To find the thickness of a film with (001) faces at which BaSe (rock salt) has a minimum direct gap of 2.390 eV (within 0.010 eV), I did a series of PBEsol runs with SIESTA 5.4.2. The calculations can only be run at 6.6, 9.8, 13.1 and 16.4 Å.

At 13.1 Å, the starting point, the result was 2.166 eV.

Too low, then, though from one point there's no telling which way to go. I therefore did a second run at 6.6 Å, which came out at 2.384 eV.

That falls within the tolerance, so no further runs were needed.